# Setting the density of Sc4InN5 (Immm) by varying the biaxial strain in the (010) plane

At what biaxial strain in the (010) plane does the density of Sc4InN5 (Immm) reach 5.28 g/cm³, to within 0.01 g/cm³? We answer this with LDA calculations in SIESTA 5.4.2. Since calculations could be done at -1.6, -0.8, 0, +0.8 and +1.6 % only, the question must be answered among these values.

The search opens with a run at -0.8 %, which gives 5.45 g/cm³. With the value too high, the relevant fact is that stretching a crystal usually lowers its density. Accordingly the next run uses 0 %, giving 5.39 g/cm³. Drawing a straight line through the last two results, we expect the target near +1.47 %. We therefore run at +1.6 %, the closest available setting, and obtain 5.28 g/cm³. That is close enough to 5.28 g/cm³, and the search stops after three runs.

The runs described above are listed below in the order in which they were carried out.

| strain (%) | density (g/cm³) |
|---|---|
| -0.8 | 5.45 |
| 0 | 5.39 |
| 1.6 | 5.28 |